**Finding a crystal with a given mean nearest-neighbour distance among crystals of two elements**

There are 13 crystals of two elements to choose from. The aim is a mean nearest-neighbour distance of 2.14 Å, within 0.02 Å. Candidates are calculated one after the other with PBEsol in VASP.

For every candidate, the mean atomic mass is already known. The table lists it.

| candidate | mean atomic mass (u) |
|---|---|
| Re2W (P-3m1) | 185.4 |
| Fe3Ni5 (Amm2) | 57.6 |
| Pt3Re (I4/mmm) | 192.9 |
| NiCu5 (R-3m) | 62.7 |
| V3Rh5 (Amm2) | 83.4 |
| PdTe2 (Pa-3) | 120.5 |
| In4Pt (Im-3m) | 130.9 |
| SiS2 (P6_222) | 30.7 |
| Sb2Te3 (C2/c) | 125.3 |
| WMo (Ama2) | 139.9 |
| Co3C (R-3c) | 47.2 |
| ScZn5 (P6/mmm) | 62.0 |
| NiS (Cmc2_1) | 45.4 |

Earlier results suggest a rule that holds for crystals of two elements. Where the mean atomic mass is higher, the mean nearest-neighbour distance is mostly larger as well. We follow this rule in choosing candidates.

The search starts with NiCu5, which gives 2.34 Å.

This is too high. The next candidate should have a lower mean atomic mass. We take SiS2, with a mean atomic mass of 30.7 u. It gives 2.14 Å.

With this result the target is met. The search ends here.